For WTeSe (single layer), we look for the biaxial strain in its plane at which the minimum direct gap equals 1.18 eV within a tolerance of 0.02 eV. The answer is found by running r2SCAN calculations in GPAW at several settings. Runs can be carried out at 0, +1.2, +2.4 and +4.8 % and at no other settings.

Starting at +1.2 %, the value obtained is 1.30 eV. The result is too high, but one run cannot show which way the setting should change, so the next calculation is done at 0 %. It gives 1.43 eV. From a straight line through the previous two points, the target should lie at about +2.3 %. The run at +2.4 %, the closest setting available, returns 1.18 eV. As this lies within the tolerance of the target, the search ended at this point.